The task is to find, among 13 crystals of four elements, a crystal whose formation energy is −2.222 eV/atom, to within 0.100 eV/atom. Each candidate is calculated in turn with MACE-MPA-0 in MACE 0.3.16. We begin with what is already known. Earlier calculations provide the mean nearest-neighbour distance for every candidate, and these values are collected here.

```
candidate    structure  mean nearest-neighbour distance (Å)
HgSnPb2Te4        P2/m                                 3.16
Co3W3SiGe2         P-6                                 2.38
Sc3AlGa4O12         P1                                 1.89
Fe2CuAuAs2       P-4m2                                 2.48
ZrNbGeO6          P3m1                                 2.04
Cu2HgGeS4         Ama2                                 2.31
CoCu2Ag3Sn2        R3m                                 2.74
Mg2ZnCuO4           Pm                                 1.96
Ba3CaRu2Se9      P-3m1                                 2.73
Cs2Pd2PtS4        Fmmm                                 2.65
ZrTiPb2O6         Pmm2                                 2.05
Al2In4PN5         P3m1                                 2.08
HfZn4SiO8          I-4                                 1.85
```

Since earlier results for crystals of four elements show that a larger mean nearest-neighbour distance mostly goes with a higher formation energy, we can use the mean nearest-neighbour distance to guide the choice.

The first candidate is HgSnPb2Te4, with a formation energy of −0.289 eV/atom.

This is above the target. A smaller mean nearest-neighbour distance should help. Fe2CuAuAs2 has a mean nearest-neighbour distance of 2.48 Å, and its result is 0.188 eV/atom.

The result for Fe2CuAuAs2 moved away from the target, against the rule of thumb. So the mean nearest-neighbour distance is not all that counts. The search continues. Since the value is too high, the next candidate should have a smaller mean nearest-neighbour distance. I take HfZn4SiO8 (1.85 Å), which yields −2.204 eV/atom.

Since the result lies within the tolerance of the target, this is the crystal we were searching for.